## Target Poisson's ratio of InP (zinc blende): scan over share of In replaced by Al

The task was to find the share of In replaced by Al at which the Poisson's ratio of InP (zinc blende) reached 0.2622, within 0.0008. This was answered with calculations using PBE in GPAW. Runs could be carried out only at 0, 25, 50, 75 and 100 %.

The search began with a run at 50 % and a result of 0.2723. The value was above the target. Since a single run gave no direction, we tried 75 % next, which gave 0.2680. That moved toward the target without reaching it, and we continued to 100 %, which gave 0.2618. The value fell within the tolerance around the target of 0.2622, which ended the search.